I wanted to find which of 10 films that contain tin has an ionisation energy of 5.00 eV, within 0.03 eV, calculating the ionisation energy for one candidate at a time with HSE06 in VASP. All structures used here had first been relaxed with r2SCAN.

From earlier calculations I already have the band gap for every candidate, as shown in the following table.

| candidate | crystal structure | film | band gap (eV) |
|---|---|---|---|
| ZnSnAs2(110) | I-42d | 10.3 Å | 0.92 |
| SnPbTeSe(100) | P4/nmm | 6.6 Å | 0.69 |
| SnPb2Se3(11-20) | P-3m1 | 4.3 Å | 1.87 |
| BeSnSb2(110) | I-42d | 14.9 Å | 0.45 |
| SnPb4Te5(11-20) | R-3m | 9.1 Å | 1.25 |
| Si2Ge3Sn(010) | Imm2 | 18.2 Å, H-capped | 1.07 |
| SnPb2Te2Se(100) | Imm2 | 4.4 Å | 1.40 |
| SiSn(010) | Imm2 | 11.1 Å, H-capped | 1.37 |
| Sn4PbTe4Se(100) | I4/mmm | 4.4 Å | 1.52 |
| SnSiO4(110) | C222_1 | 15.4 Å | 4.41 |

Earlier results for films that contain tin show that those with a larger band gap mostly have a higher ionisation energy. I use this to guide the choice.

Starting candidate: Si2Ge3Sn(010), result 4.45 eV. Since the value falls short of the target, I took Sn4PbTe4Se(100), whose band gap is larger at 1.52 eV. The result was 4.99 eV. This is the crystal the search was meant to find, and no further candidates need checking.